Runs with r2SCAN in VASP are used to find the biaxial strain in the (100) plane that brings the density of Sr2TiO4 (I4/mmm) to 5.085 g/cm³, within 0.010 g/cm³. The choice is limited to -1.5, -0.75, 0, +0.75 and +1.5 %, since runs are possible only there.

The first run, at 0 %, gives 4.985 g/cm³. -1.5 % comes next and gives 5.091 g/cm³. It was chosen because the value so far is too low and stretching a crystal usually lowers its density.

That is close enough to 5.085 g/cm³. The search needed two runs in all. Between the runs, exactly 5.085 g/cm³ corresponds to about -1.415 %.